**The biaxial strain in the (0001) plane required for a chosen density in Ge2As2Te5 (P-3m1)**

The density of Ge2As2Te5 (P-3m1) depends on the biaxial strain in the (0001) plane. We seek the setting that gives 6.12 g/cm³, within 0.01 g/cm³, using calculations with rev-vdW-DF2 in CP2K. Only the settings -1.2, 0, +1.2 and +2.4 % may be used for runs. Intermediate values are not accessible.

A first calculation at 0 % gives a value of 6.06 g/cm³. We know from physics that stretching a crystal usually lowers its density. With the present value too low, the appropriate next setting is −1.2 %, and the calculation there gives 6.12 g/cm³. The result therefore meets the target within the tolerance. In total, two runs were needed.